### Sr3Ni2O5 (Immm): biaxial strain in the (100) plane needed for a given density

Target: a density of 5.392 g/cm³ (within 0.020 g/cm³) for Sr3Ni2O5 (Immm). The biaxial strain in the (100) plane is varied and each setting is calculated with PBE in Quantum ESPRESSO. Calculations are available only at -2.4, -1.2, 0, +1.2 and +2.4 %.

The first run, at 0 %, gives 5.483 g/cm³. The current result is too high, and stretching a crystal usually lowers its density. The search therefore moves to +2.4 %. This gives 5.306 g/cm³.

A straight line through the last two runs reaches the target at about +1.2 %. The nearest available setting, +1.2 %, gives 5.394 g/cm³. The result lies within the tolerance, and the search stops here.